# Tuning the band gap of CdGeO3 (R-3c) by pressure

At what pressure does CdGeO3 (R-3c) have a band gap of 2.594 eV, within 0.040 eV? Calculations with rSCAN in VASP answer this. Of all possible settings, only 0, 5, 10 and 20 GPa are covered by calculations.

At 0 GPa, the starting point, the result is 1.751 eV. Too low a value at the very first setting, which lies at one end of the range, leaves settings on one side only. Of these, 10 GPa is tried next and gives 2.207 eV. The last two runs, joined by a straight line, point to roughly 18.5 GPa. 20 GPa is the closest setting available and yields 2.608 eV. Here the result is close enough to 2.594 eV to fall within the tolerance, which ends the search.